Formation energy among crystals of four elements

We have 14 crystals of four elements. We want one whose formation energy is -1.605 eV/atom, give or take 0.060 eV/atom. Candidates are calculated one by one with LDA in SIESTA 5.4.2.

Each candidate's mean nearest-neighbour distance is already known from earlier work. Here they are.

| candidate | structure | mean nearest-neighbour distance (Å) |
|---|---|---|
| GePbCO | P3m1 | 2.0527 |
| CdHgSeS | P3m1 | 2.5470 |
| CsRbW4O12 | F-43m | 2.0569 |
| Y3Sc2Ga3N8 | Cm | 2.0391 |
| HfVAl2Sb2 | F222 | 2.7366 |
| PtIr3Si3Ge | Pm | 2.4000 |
| CaMg2PN | P4/mmm | 2.2980 |
| Ir2RuWO8 | Cmm2 | 1.9414 |
| InCdPS | R3m | 2.5065 |
| ScSb3Te5S | R3m | 2.9083 |
| Ga2Au2TeS3 | C2 | 2.3572 |
| Nb4TeSe4S3 | Cm | 2.5163 |
| InBi2SbS6 | R3m | 2.7077 |
| SrHfBi4Sb2 | P-4m2 | 3.2357 |

Earlier work on crystals of four elements helps here. In those crystals, the formation energy mostly rises as the mean nearest-neighbour distance rises. So we pick candidates accordingly.

First up is Ga2Au2TeS3, with a result of -0.340 eV/atom.

That is too high. So we pick a crystal with a smaller mean nearest-neighbour distance: Ir2RuWO8, whose mean nearest-neighbour distance is 1.9414 Å. It gives -1.616 eV/atom.

This is the crystal we were looking for.